For GaP (zinc blende), the question is at which share of P replaced by As the bulk modulus reaches 74.05 GPa, within 0.80 GPa. Calculations with LDA in CP2K answer it one run at a time. The calculations can only be carried out at a fixed set of settings, namely 0, 25, 50, 75 and 100 %.

At 0 %, the starting point, the result is 90.03 GPa.

The first run already used a setting at one end of the available range, and its result came out too high. That leaves only settings on one side to try, so the next run uses 25 %. It gives 85.64 GPa.

Drawing a straight line through the two most recent results points to about 91 %. We take the closest setting, 100 %, and get 73.66 GPa.

This is close enough to the target of 74.05 GPa, so the search stops after three runs.